Choosing the pressure for a target mean nearest-neighbour distance in Lu2Si2O7 (C2/m)

This section looks for the pressure that brings the mean nearest-neighbour distance of Lu2Si2O7 (C2/m) to 1.7246 Å within 0.0020 Å. Each run is a PBEsol calculation in the unnamed code. The settings we are able to run are 0, 4, 8, 12 and 16 GPa, and no others.

We start at 0 GPa and get 1.7360 Å. A value that is too high has to be corrected, and because pressure usually brings the atoms closer together, the correction means going to 8 GPa. That run gives 1.7161 Å. Drawing a straight line through the last two results, the target lies near 4.6 GPa. The nearest available setting, 4 GPa, gives 1.7255 Å. The result lies within the tolerance, which completes the search.

For reference, here are all of the runs in the order they were carried out.

```
pressure (GPa)	mean nearest-neighbour distance (Å)
0	1.7360
8	1.7161
4	1.7255
```